At which biaxial strain in the (001) plane does the bulk modulus of C (diamond) reach 496.11 GPa, within 3.00 GPa? Calculations with PBEsol in Quantum ESPRESSO answer this. The available settings are limited to -2.25, -1.5, -0.75 and 0 %.

The search begins at -2.25 %, which gives 517.42 GPa. The first run used a setting at one end of the range. Its value was too high. Only settings on one side remain. The next run uses -1.5 %. It gives 494.06 GPa.

The run at -1.5 % gives 494.06 GPa, which meets the target. The search took two runs. An exact value of 496.11 GPa would lie at about -1.566 %, by interpolation between the runs.